### AlCo (CsCl type): search over biaxial strain in the (001) plane for a target mean nearest-neighbour distance

Calculations with PBEsol in the unnamed code were used to find the biaxial strain in the (001) plane that brought the mean nearest-neighbour distance of AlCo (CsCl type) to 2.4379 Å, within 0.0008 Å. Settings available for the runs: -1.5, -1, -0.5 and 0 %. Nothing in between could be run.

A first calculation at 0 % gave 2.4444 Å. So far the result was too high. It is known that stretching a crystal usually moves its atoms apart. On that basis −1 % was chosen next. It gave 2.4357 Å. The target lay between the results at −1 % and 0 %, so the next run was at −0.5 %, between them. It gave 2.4397 Å. The search stopped without success. Runs at the neighbouring settings −1 % and −0.5 % fell on either side of the target, 2.4379 Å, both outside the tolerance. −0.5 % was the closer, with 2.4397 Å. By linear interpolation the target corresponded to about −0.73 %.

All runs described above are listed below in the order they were made.

| strain (%) | mean nearest-neighbour distance (Å) |
|---|---|
| 0 | 2.4444 |
| −1 | 2.4357 |
| −0.5 | 2.4397 |